Which of 10 crystals of space group P6_3/mmc that contain arsenic has an entropy at 298 K of 40.6 J/(K·mol of atoms), to within 1.0 J/(K·mol of atoms)? Calculations with PET-OMAD-S in UPET, one candidate at a time, answer this.

Earlier calculations provide the volume per atom for every candidate, shown here.

| candidate | volume per atom (Å³) |
|---|---|
| BaAuAs | 26.7 |
| KZnAs | 25.8 |
| BaAgAs | 26.9 |
| Nb2AsC | 14.1 |
| Li3As | 15.7 |
| K3As | 36.5 |
| Na3As | 24.9 |
| BaLiAs | 26.5 |
| KHgAs | 29.4 |
| Nb2BAs | 14.6 |

Previous results for crystals of space group P6_3/mmc that contain arsenic point to a trend: a larger volume per atom mostly comes with a higher entropy at 298 K. The search follows this trend.

For BaAgAs, the first candidate, the calculated entropy at 298 K is 45.6 J/(K·mol of atoms).

This is above the target, so we move to a crystal with a smaller volume per atom, namely Na3As (24.9 Å³), which gives 40.0 J/(K·mol of atoms).

This is the crystal we were looking for, so the search ends here.